Setting the band gap of BaTe (rock salt) by pressure

Calculations with PBEsol in the unnamed code were run to find the pressure that brings the band gap of BaTe (rock salt) to 1.05 eV, within 0.03 eV. Runs are restricted to -2, -1, 0, 0.3, 0.7, 1.5, 3, 5, 7.5 and 10 GPa, and no intermediate settings can be computed.

With the first setting, 0 GPa, the value is 1.46 eV. Too high so far. A single run cannot show the direction, so the next run is at 3 GPa, which gives 1.27 eV.

From a linear estimate through the last two runs, the target lies at about 6.47 GPa. The closest setting, 7.5 GPa, gives 1.04 eV. With this, the search is complete after three runs.